At which biaxial strain in the (001) plane does the volume per atom of VCr4CuS8 (F-43m) reach 18.12 Å³, within 0.05 Å³? Calculations with PBE in VASP 6.6.1 answer this. We are restricted to runs at -3, -1.5, 0, +1.5 and +3 %.

The first run, at 0 %, gives 17.66 Å³. It is known that stretching a crystal usually gives it more volume. Since the value so far is too low, this points the search toward +1.5 %, and that setting gives 17.91 Å³. The linear estimate from the last two runs is about +2.8 %. The closest setting we can use is +3 %, and there the result is 18.15 Å³. That result is close enough to 18.12 Å³, and the search stops after three runs.